The aim here is to find the biaxial strain in the (001) plane at which the mean nearest-neighbour distance of AlGa2As2P (I-4m2) reaches 2.457 Å, within 0.001 Å. This is done with calculations using GFN1-xTB in tblite 0.8.0. It should be kept in mind that runs are possible only at 0, +1, +2 and +3 %.

At 0 %, the first calculation gives 2.434 Å.

At this stage the value is too low. Since stretching a crystal usually moves its atoms apart, the search moved to +2 %, and the calculation there gave 2.450 Å.

Drawing a straight line through the last two results puts the target at about +2.9 %. The closest available setting is +3 %, and there the value is 2.457 Å.

This result is close enough to the target of 2.457 Å, and the search stops after three runs.